The question is which of 15 crystals that contain iron has a density of 10.5 g/cm³, within 0.4 g/cm³. I calculated the density for one candidate at a time, with r2SCAN+rVV10 in VASP 6.6.1.

Below is the mean atomic mass of each candidate, known before the search.

| candidate | mean atomic mass (u) |
|---|---|
| VFeO3 (R3c) | 31.0 |
| InFeAsN (P3m1) | 64.9 |
| V2FeMo (Heusler) | 63.4 |
| FePt (P4/mmm) | 125.5 |
| FeCoPI (Pmm2) | 68.2 |
| FeH2O2 (P-3m1) | 18.0 |
| FeO (rock salt) | 35.9 |
| VFeBi (half-Heusler) | 105.3 |
| TaFeSb (half-Heusler) | 119.5 |
| FeNi (WC type) | 57.3 |
| LaFeTe3 (cubic perovskite) | 115.5 |
| FeCo (CsCl type) | 57.4 |
| FeSi (P2_13) | 42.0 |
| MnFePt2 (I-4m2) | 125.2 |
| NbFeP (half-Heusler) | 59.9 |

The choice was guided by earlier results for crystals that contain iron. In those, a higher mean atomic mass mostly came with a higher density.

The first candidate is TaFeSb. Its density comes out as 11.6 g/cm³. The value is too high. Next came VFeBi, with a lower mean atomic mass of 105.3 u. That gives 10.3 g/cm³. That matches the target of 10.5 g/cm³. The search ends with this crystal, after two runs.